This search covers 11 crystals of space group Pm-3m. The aim is a longitudinal speed of sound of 3.3 km/s, with a tolerance of 0.2 km/s, and the longitudinal speed of sound is computed with HSE06 in the unnamed plane-wave code for one candidate at a time. The table below lists the mean nearest-neighbour distance of each candidate, taken from earlier calculations.

| candidate | mean nearest-neighbour distance (Å) |
|---|---|
| TaNb3B4 | 2.2922 |
| La3ScO | 2.7771 |
| ZrV3C4 | 2.1375 |
| TaV3C4 | 2.1095 |
| HfTi3CN3 | 2.1622 |
| HfTa3CN3 | 2.2154 |
| Y3MgO | 2.6164 |
| CdPb3Se4 | 3.0322 |
| CdPb3S4 | 2.9284 |
| MgSc3O | 2.4232 |
| Y3InO | 2.5804 |

For crystals of space group Pm-3m, previous results suggest that the mean nearest-neighbour distance and the longitudinal speed of sound tend to move in opposite directions: a larger mean nearest-neighbour distance mostly means a lower longitudinal speed of sound. The search makes use of this.

1. We started with MgSc3O, which gives 7.5 km/s.
2. Since the value is too high, we picked CdPb3Se4, which has a larger mean nearest-neighbour distance of 3.0322 Å. The result is 3.4 km/s.

This crystal is the one we were looking for, so the search stops here.